## The pressure at which NbRuN2 (P4/mmm) reaches a given density

The runs below search for the pressure that gives NbRuN2 (P4/mmm) a density of 8.971 g/cm³, allowing 0.020 g/cm³ either way. They were done with PET-MAD-S 1.6 in UPET 0.3.1. Calculations exist at 0, 3, 6, 9 and 12 GPa. Settings in between were not run.

Starting at 3 GPa, the calculation gives 9.068 g/cm³.
The value so far is too high. Since pressure raises the density, the next run uses 0 GPa, which gives 8.977 g/cm³.
That lies close enough to the target of 8.971 g/cm³, so no further runs are needed.